To find out at which biaxial strain in the (0001) plane the volume per atom of GaIn3O6 (R3) equals 11.827 Å³ within 0.020 Å³, a series of PBEsol runs was made in VASP. Keep in mind that results exist only at -1, 0, +1 and +2 %.

We start at 0 %, which gives 11.945 Å³. So far the result is too high. We know that stretching a crystal usually gives it more volume, so the search moves to −1 %. That run gives 11.826 Å³. It is within the tolerance, so the search is done after two runs.